Tuning the maximum zone-centre phonon frequency without LO shift of ZnSO4 (F-43m) by pressure

For ZnSO4 (F-43m), the maximum zone-centre phonon frequency without LO shift depends on the pressure. Using PBEsol in Quantum ESPRESSO 7.5, we search for the pressure that gives 1194.3 cm⁻¹, within 4.0 cm⁻¹. Consider only 0, 1.5, 3, 4.5 and 6 GPa, since runs at any other setting are not possible here.

A first calculation at 0 GPa gives 1154.3 cm⁻¹. The first value is too low, and it was obtained at an end of the range. Only one direction is left. Setting 3 GPa gives 1195.8 cm⁻¹. This lies within the tolerance, and the search ends.